The share of Ge replaced by C needed for a set mean nearest-neighbour distance of Si5Ge3 (P-43m)

Search over share of Ge replaced by C for Si5Ge3 (P-43m), target mean nearest-neighbour distance 1.99 Å within 0.02 Å, using PBEsol in ABINIT. Choice of setting is restricted to 0, 33.3, 66.7 and 100 %.

Beginning at 66.7 %: 2.05 Å.

The result is too high. To find the direction, a run at 100 % follows: 1.99 Å.

That meets the target of 1.99 Å within tolerance after two runs. Search complete.